# Adjustment of pressure to set the lattice parameter c of GaInN2 (P6_3mc)

Calculations with SevenNet-0 in SevenNet 0.13.0 were used to find the pressure giving GaInN2 (P6_3mc) a lattice parameter c of 10.649 Å, within 0.009 Å. No runs were possible between or beyond the listed settings, which were 0, 2, 4, 6 and 8 GPa.

The first run, at 0 GPa, gave 10.837 Å.

Because pressure usually shortens the lattice parameters and the value so far was too high, the setting 2 GPa was tried next. It gave 10.784 Å.

A linear estimate from the last two runs put the target at about 7.1 GPa. The run was made at 8 GPa, the nearest available, and gave 10.653 Å.

With this the target was reached within the tolerance. The search took three runs in total.

All runs described above are listed below in the order in which they were made.

```
pressure (GPa)   c (Å)
0               10.837
2               10.784
8               10.653
```